## Finding the strain along [010] under uniaxial stress that gives Si4GeSn3 (P2) a prescribed mean nearest-neighbour distance

The mean nearest-neighbour distance of Si4GeSn3 (P2) is to be brought to 2.4922 Å, with a tolerance of 0.0004 Å, by varying the strain along [010] under uniaxial stress. All values are obtained from PET-MAD-S 1.6 calculations in UPET. The settings at which a calculation may be performed are restricted to 0, +1, +2 and +3 %.

First, the calculation is carried out at 0 %. The result is 2.4864 Å.
The next setting is fixed by the observation that stretching a crystal usually moves its atoms apart. As the present value is too low, the run is made at +1 %. It gives 2.4892 Å.
If the last two points are joined by a straight line, the target is met at roughly +2.1 %. At +2 %, the nearest setting that can be used, the result is 2.4921 Å.
The result agrees with the target within the tolerance, so the search is stopped after three runs.

All runs described above are listed below in the order in which they were carried out.

| strain (%) | mean nearest-neighbour distance (Å) |
|---|---|
| 0 | 2.4864 |
| 1 | 2.4892 |
| 2 | 2.4921 |